The question is at which pressure the band gap of ZnCdO2 (I4_1/amd) reaches 0.539 eV, within 0.007 eV. We answer it with r2SCAN calculations in VASP. The available runs are at 0, 2.5, 5 and 10 GPa only.

Starting from 0 GPa, we obtain 0.450 eV. The first run used a setting at the end of the range. Its result was too low. Only settings on one side remain. The next run uses 5 GPa. It gives 0.537 eV. This is close enough to 0.539 eV, within the tolerance. The search ends after two runs.